Which of 12 crystals of space group Fmmm has a mean nearest-neighbour distance of 3.06 Å, to within 0.03 Å? The mean nearest-neighbour distance is calculated for one candidate at a time, with PET-OMat-S in UPET.

The mean atomic mass needs no calculation, as it is known for all candidates. It is shown in the table below.

```
candidate    mean atomic mass (u)
HfTi3Si2Ge2                  65.4
Sc3GaN4                      32.6
InTlAsCl                    107.4
Mn7FeNi8                     56.9
InTlAsI                     130.3
InTlAsBr                    118.5
BaCo2CO                      56.6
TaW2                        182.9
W2MoSi6                      70.2
Ti2Nb2CoRu3                  80.5
TiTa2Al9                     54.4
SnPb3TeSe2S                 132.2
```

To guide the choice, we rely on earlier results for crystals of space group Fmmm: where the mean atomic mass is higher, the mean nearest-neighbour distance is mostly larger as well. First, BaCo2CO is calculated, giving a mean nearest-neighbour distance of 2.09 Å. Too low. A higher mean atomic mass should help, so SnPb3TeSe2S is next, with a mean atomic mass of 132.2 u. It gives 3.05 Å. This crystal meets the requirement, so no further candidates need to be checked.